# Required thickness of a film with (010) faces for a target band gap in Zn4TeSeS2 (Cm)

Task: find the thickness of a film with (010) faces at which the band gap of Zn4TeSeS2 (Cm) reaches 2.58 eV, within 0.04 eV. Calculations use LDA in CP2K. The crystal structures were relaxed beforehand with PBE. Runs are possible at 4, 6.1, 8.1 and 10.1 Å only.

We begin at 8.1 Å and get 1.93 eV.

The result falls short. A second setting is needed to see the slope. At 4 Å we get 2.61 eV. This is within the tolerance. The search ends after two runs.